Target: a band gap of 3.179 eV, within 0.060 eV, among 9 crystals that contain vanadium. Calculations are PBE+U in SIESTA 5.4.2, one candidate per run. The crystal structures had been relaxed with PBE before these calculations.

Known beforehand for all candidates: the mean atomic mass, as follows.

\begin{tabular}{lr}
\hline
candidate & mean atomic mass (u) \\
\hline
LiVNiO4 (Cmcm) & 25.80 \\
Li2NbVO6 (R-3) & 25.37 \\
LuVO4 (I4\_1/a) & 48.32 \\
V2Mn2O7 (C2/m) & 29.43 \\
LaVO4 (I4\_1/amd) & 42.31 \\
LiVAsO5 (Pnma) & 26.60 \\
V2Cu2O7 (C2/m) & 31.00 \\
YVO4 (I4\_1/a) & 33.97 \\
TiVO4 (P2\_1/m) & 27.13 \\
\hline
\end{tabular}

Previous results for crystals that contain vanadium link a higher mean atomic mass with a larger band gap in most cases, and I choose the next candidate with that in mind.

First run: LiVAsO5, with a band gap of 1.675 eV.

That falls short, so I went to a higher mean atomic mass with LaVO4 (42.31 u): 3.191 eV.

Good enough: this crystal meets the target, and it took two runs.